The task is to find which of 11 crystals that contain lithium has a formation energy of -0.691 eV/atom, within 0.070 eV/atom. The formation energy is computed with LDA in SIESTA, one candidate at a time. For each candidate we already have the mean nearest-neighbour distance from previous calculations, as listed here:

| candidate | structure | mean nearest-neighbour distance (Å) |
|---|---|---|
| Li2H2SO | Pm | 1.433 |
| Li2CuPS4 | I-4 | 2.172 |
| Li2AuAsTe4 | P-42m | 2.646 |
| LiMgPtSn | F-43m | 2.764 |
| LiTeH | Pmc2_1 | 2.054 |
| LiSbS2 | Pmmm | 2.427 |
| Sr2LiReO6 | I4/m | 2.018 |
| LiIn | Fd-3m | 2.900 |
| LiAgGe | P6_3/mmc | 2.646 |
| BaLi2S2 | P-3m1 | 2.553 |
| LiYCu4 | F-43m | 2.576 |

We rely on a trend seen earlier for crystals that contain lithium: where the mean nearest-neighbour distance is larger, the formation energy is mostly higher as well. This helps decide which candidate comes next.

The calculation for BaLi2S2, our first candidate, returns -1.865 eV/atom. To bring the value up toward the target, we try a larger mean nearest-neighbour distance. LiIn, at 2.900 Å, gives -0.350 eV/atom. A straight line through the last two results suggests a mean nearest-neighbour distance near 2.822 Å. LiMgPtSn, at 2.764 Å, is the nearest remaining candidate and yields -0.697 eV/atom. This crystal falls within the tolerance of the target, so the search ends with it.